The task is to find which of 8 films with (010) faces has an electron affinity of 3.423 eV, within 0.050 eV. The electron affinity is calculated for one candidate at a time, with PBEsol in SIESTA 5.4.2. Before these calculations, the structures had been relaxed with LDA.

For each candidate, the band gap is known from previous calculations. The table collects these values.

```
candidate        crystal structure    film  band gap (eV)
LaYSc2O6(010)                   Cm   3.4 Å          3.083
AlGa4As5(010)                   Cm   4.0 Å          1.663
YTaO4(010)                    P2/c  16.1 Å          4.165
Sc2GeTe3Se(010)               Imm2   8.6 Å          0.194
Si2GeN4(010)                P2_1/m   7.4 Å          0.937
Ge5Te4S(010)                    Cm   4.1 Å          0.533
Pb2SeS(010)                   C2/m   8.4 Å          1.095
MgZn2S3(010)                    Cc   5.7 Å          2.898
```

Earlier results cover films with (010) faces. In them, a smaller electron affinity usually accompanies a larger band gap. That trend guides which candidate comes next. The first candidate is Ge5Te4S(010). Its electron affinity comes out at 3.937 eV. The result is too high. Next comes Pb2SeS(010), with a larger band gap of 1.095 eV. Its value is 3.411 eV. This is the crystal sought. The search is complete.